# Screening films with (100) faces for a specified work function

Among 12 films with (100) faces, a work function of 4.4 eV, within 0.1 eV, is sought. Each candidate is calculated in turn with PBE in GPAW.

The mean nearest-neighbour distance of each candidate, known from earlier calculations, is listed below.

| candidate | crystal structure | film | mean nearest-neighbour distance (Å) |
|---|---|---|---|
| SrPd2As2(100) | P4/nmm | 6.7 Å | 2.6637 |
| VMnP(100) | P4/nmm | 3.5 Å | 2.3934 |
| TiVO4(100) | Cmmm | 13.0 Å | 1.8486 |
| LaMnFeGe2(100) | I-4m2 | 8.2 Å | 2.4981 |
| TiWO4(100) | I-4m2 | 3.9 Å | 1.8629 |
| TaAsP(100) | C2/m | 16.1 Å | 2.5634 |
| ScVGe2(100) | Pmn2_1 | 5.6 Å | 2.5715 |
| TaSiAs(100) | P4/nmm | 8.8 Å | 2.5901 |
| NiRuGe2(100) | P2_1 | 9.5 Å | 2.4313 |
| K2PdAs2(100) | Cmcm | 9.9 Å | 2.8080 |
| InBi(100) | P4/nmm | 9.9 Å | 3.1650 |
| TiW(100) | P2_1/m | 5.5 Å | 2.6201 |

For films with (100) faces, earlier results link a larger mean nearest-neighbour distance to a smaller work function in most cases. The choice follows this rule.

The search starts with K2PdAs2(100), which gives 2.9 eV. The result lies below the target, so TiVO4(100) is tried next, as its mean nearest-neighbour distance is smaller (1.8486 Å). It gives 5.7 eV. Drawing a straight line through the two most recent results points to a mean nearest-neighbour distance of roughly 2.2940 Å. Among the candidates left, VMnP(100) lies closest, at 2.3934 Å, and its calculation returned 4.3 eV. This meets the target within the tolerance, so the search ends here with this crystal.